## Volume per atom of Sr2TiBr2N2 (I4/mmm) as a function of pressure

At what pressure does the volume per atom of Sr2TiBr2N2 (I4/mmm) come to 18.3 Å³, to within 0.2 Å³? I looked for it with PBE+rVV10L, run in VASP 6.6.1. Any run would have to use one of 0, 5, 10, 15 and 20 GPa.

I started at 0 GPa. That gives 20.1 Å³. Right now the value is too high. Since pressure lowers the volume per atom, I moved to 10 GPa. The value there is 17.5 Å³. A straight line through the last two runs reaches the target at about 6.9 GPa. The nearest available setting is 5 GPa, which gives 18.4 Å³. This one is within the tolerance. The search is finished.